Which of 12 films with (001) faces has an ionisation energy of 5.699 eV, within 0.100 eV? To answer this, we calculate the ionisation energy of one candidate after another with PBE0@PBE in GPAW. The structures on which these results rest had been relaxed with PBEsol beforehand. Earlier work has established the band gap of all candidates. The values are as follows.

| candidate | crystal structure | film | band gap (eV) |
|---|---|---|---|
| LiAlO2(001) | P4_12_12 | 4.7 Å | 5.9 |
| TaNO(001) | P2_1/c | 10.2 Å | 3.8 |
| ZrO2(001) | Pnma | 6.5 Å | 6.3 |
| NbNO(001) | P2_1/c | 7.6 Å | 3.7 |
| YNbO4(001) | P2/c | 10.5 Å | 6.3 |
| Hg2P3Cl(001) | C2/c | 11.2 Å | 1.1 |
| NaPF6(001) | Fm-3m | 7.8 Å | 10.3 |
| KAgSiO3(001) | C2/c | 10.0 Å | 4.3 |
| TaAlO4(001) | C2/m | 12.3 Å | 6.5 |
| Ba2HfO4(001) | I4/mmm | 6.7 Å | 4.6 |
| CsBSe3(001) | P2_1/c | 8.9 Å | 3.4 |
| Si3Ge2(001) | C2/m | 16.0 Å, H-capped | 2.2 |

Among films with (001) faces, a larger band gap has mostly gone together with a higher ionisation energy in earlier results. We use this tendency to choose among the candidates. For ZrO2(001), the first candidate, the ionisation energy is found to be 8.221 eV. This is too high, so a crystal with a smaller band gap is taken next: NbNO(001), with a band gap of 3.7 eV. It gives 7.878 eV. Since the value is too high, the next candidate should have a smaller band gap. We choose Hg2P3Cl(001) (1.1 eV), which gives 5.728 eV. The value is within the tolerance of the target, and this crystal is the one sought.